Tuning the volume per atom of CoSi (P2_13) by biaxial strain in the (001) plane

We look for the biaxial strain in the (001) plane that brings the volume per atom of CoSi (P2_13) to 10.93 Å³, within 0.03 Å³, calculating each setting with PET-MAD-S 1.6 in UPET. We can only run the calculations at -1.5, 0, +1.5 and +3 %.

Run one is at +1.5 %. It gives 10.70 Å³.

The current value is too low. From physics, stretching a crystal usually gives it more volume. That points us to +3 %, and the run gives 10.92 Å³.

This is within the tolerance, so the search ends here.